Picking a crystal from crystals that contain gallium by its minimum direct gap

Which of 14 crystals that contain gallium had a minimum direct gap of 0.417 eV, within 0.080 eV? To find out, we calculated the minimum direct gap of one candidate at a time, using r2SCAN in GPAW. We did not relax the structures in this step. They had already been relaxed with r2SCAN+D3(BJ). For every candidate, the mean atomic mass was known in advance. It is given in the table below.

```
candidate,structure,mean atomic mass (u)
Ga3In5Te8,P3m1,112.75
GaTlTeSe,R3m,120.17
GaInSe2,P3m1,85.62
Ga2TeSe,R3m,86.50
GaSe,R3m,74.35
Ga4Se3S,Cm,68.48
Al2Ga6TeSe7,P3m1,72.04
AlGaBN3,Cm,24.92
GaSe,P6_3/mmc,74.35
Ga3In5Se8,P3m1,88.44
GaTe,P6_3/mmc,98.66
GaBN2,Pmm2,27.14
GaS,P6_3/mmc,50.89
GaIn3Te2Se2,P3m1,103.42
```

We used a trend seen in earlier results for crystals that contain gallium: those with a higher mean atomic mass mostly had a smaller minimum direct gap. This guided which candidate we picked. We started with GaBN2. Its minimum direct gap was 2.456 eV. This was too high, so next we chose a crystal with a higher mean atomic mass: GaIn3Te2Se2, whose mean atomic mass is 103.42 u. It gave 0.425 eV. This was the crystal we had been looking for, so the search stopped here.